Which pressure gives B6P (R-3m) the wanted volume per atom

Calculations with MACE-MPA-0 in MACE 0.3.16 determine at which pressure the volume per atom of B6P (R-3m) reaches 8.84 Å³, to within 0.01 Å³. Calculations are available only at 0, 1.5, 3 and 4.5 GPa.

A first calculation at 0 GPa returns 9.03 Å³.

It is known that pressure lowers the volume per atom. The value so far is too high, so the search continues with 3 GPa, which yields 8.84 Å³.

The result lies close enough to 8.84 Å³, within the tolerance, and the search is complete.